### Determining the share of P replaced by As needed for a given band gap of Mg2PBr (P-6m2)

We wish to determine the share of P replaced by As that brings the band gap of Mg2PBr (P-6m2) to 0.529 eV, to within 0.010 eV. The calculations are made in VASP 6.6.1 with PBEsol. In the present case, a calculation can be run at 0, 33.3, 66.7 and 100 % only.

We begin at 66.7 % and obtain 0.602 eV.

Because the value is too high and one run gives no sense of direction, we make a second run, at 0 %. This gives 0.777 eV.

If we draw a straight line through the last two runs, it meets the target at roughly 95 %. We therefore take the nearest available setting, 100 %, and obtain 0.528 eV.

The value agrees with the target of 0.529 eV within the tolerance, which concludes the search after three runs.